This exercise looks for a minimum direct gap of 1.0 eV, within 0.1 eV, among 8 crystals of space group Immm. Candidates are run one after the other with LDA in Quantum ESPRESSO. The table below lists the formation energy of each candidate from earlier calculations.

| candidate | formation energy (eV/atom) |
|---|---|
| Zr2TiO6 | -3.59 |
| Sc6InN7 | -1.98 |
| CaMg4O5 | -3.06 |
| Mg4ZnO5 | -2.78 |
| Sc3In2N5 | -1.36 |
| Zr2GeO6 | -2.95 |
| Mg4HgO5 | -2.44 |
| Hf3TiO8 | -3.77 |

Earlier results for crystals of space group Immm suggest a rule. Those with a higher formation energy mostly show a smaller minimum direct gap, and this steers the choice.

Starting with Zr2TiO6, we get 1.8 eV. The value is too high. CaMg4O5, with a higher formation energy of -3.06 eV/atom, comes next and gives 4.4 eV. CaMg4O5 went the wrong way relative to the target. The formation energy does not tell the whole story, so the search continues. Since the value is above the target, the next choice is Sc3In2N5, whose formation energy is higher at -1.36 eV/atom. The result is 1.0 eV. This is the crystal the search was looking for.